### Finding the pressure that gives Ti2SN2 (Cmc2_1) a target volume per atom

The question is at which pressure the volume per atom of Ti2SN2 (Cmc2_1) reaches 15.94 Å³, within 0.20 Å³. I answered it with LDA calculations in SIESTA. The choice is limited to 0, 2, 4 and 8 GPa, so any answer has to be one of those.

At 8 GPa the result is 13.54 Å³. The value so far is too low. Since pressure lowers the volume per atom, the next setting to try is 2 GPa, and that gives 16.00 Å³.

The result is within the tolerance around the target, which ends the search after two runs. Between the runs, 15.94 Å³ itself would be hit at around 2.15 GPa.